Here I look among 11 crystals that contain manganese for one with a Fermi velocity of 5.44 ×10⁵ m/s within 0.10 ×10⁵ m/s, calculating each candidate in turn with PBE in VASP. The geometries come from a prior relaxation with LDA. The table lists the mean atomic mass, which I already have for all candidates.

| candidate | mean atomic mass (u) |
|---|---|
| MnCo2Si (Heusler) | 50.2 |
| Mn2CoPd (Pmmm) | 68.8 |
| MnFe3 (P-6m2) | 55.6 |
| MnFe3 (P4/mmm) | 55.6 |
| Mn2CoRu (Pmmm) | 67.5 |
| Mn2FeCo (Pmmm) | 56.2 |
| MnZnTe2 (R3m) | 93.9 |
| MnFe3 (Cmmm) | 55.6 |
| Mn2SeO (I-4m2) | 51.2 |
| MnFeCo (P3m1) | 56.6 |
| MnS (rock salt) | 43.5 |

I choose using a trend from earlier results for crystals that contain manganese: where the mean atomic mass is higher, the Fermi velocity is mostly lower.

For MnFe3 (P-6m2), my first candidate, I obtain 3.28 ×10⁵ m/s. To bring the value up I need a lower mean atomic mass, so I calculate MnS (43.5 u) and find 5.89 ×10⁵ m/s. Linear estimate: a mean atomic mass of about 45.6 u. Among the remaining crystals MnCo2Si is closest, with 50.2 u, and I find 5.38 ×10⁵ m/s. That matches the target of 5.44 ×10⁵ m/s within the tolerance, so I stop here.